Which of the crystals of four elements has the wanted minimum direct gap

Among 10 crystals of four elements, one with a minimum direct gap of 2.6 eV is wanted. Results within 0.1 eV count as a match. The minimum direct gap comes from LAK calculations in VASP 6.6.1, done for one candidate after another. These calculations start from structures that had already been relaxed with PBEsol. The mean atomic mass does not need to be calculated. The table lists it for every candidate.

| candidate | mean atomic mass (u) |
|---|---|
| BaZrGe2O7 (Imma) | 44.2 |
| AlCuAs2P2 (C2) | 50.4 |
| LaSc2InO6 (R32) | 44.0 |
| Cd5Te2SeS2 (R3m) | 96.0 |
| Zr2HfSiO8 (P2/m) | 43.1 |
| HgPbSeS (P3m1) | 129.7 |
| NaLa3Au2O6 (C2/m) | 77.5 |
| BaTiSO2 (P4/mmm) | 49.9 |
| YAl2InN4 (R3m) | 39.2 |
| SrTiBi2O6 (R32) | 64.9 |

Earlier results for crystals of four elements show a trend. Those with a higher mean atomic mass mostly have a smaller minimum direct gap. We use this to guide the choice. First, BaTiSO2 is calculated. The result is 1.3 eV. The last result is below the target. So I looked for a lower mean atomic mass. YAl2InN4 has a mean atomic mass of 39.2 u and gives 2.5 eV. The target of 2.6 eV is met within the tolerance. The search over crystals took two runs.